This section describes a search for the pressure that brings the lattice parameter c of ScAl2InN4 (P3m1) to 10.6119 Å, within a tolerance of 0.0040 Å. All runs used r2SCAN in the unnamed code. Runs could be performed only at 0, 1.5, 3 and 4.5 GPa.

Starting at 0 GPa, we obtain 10.6729 Å. Our value is too high. We know that pressure usually shortens the lattice parameters, so the next setting to try is 1.5 GPa, and it yields 10.6426 Å. The linear estimate based on the last two runs is about 3.0 GPa. At 3 GPa, the nearest setting available, the result is 10.6136 Å. The result falls within the tolerance, which completes the search after three runs.

All of the runs described in this section are summarized below, in the sequence in which they were performed.

```
pressure (GPa),c (Å)
0,10.6729
1.5,10.6426
3,10.6136
```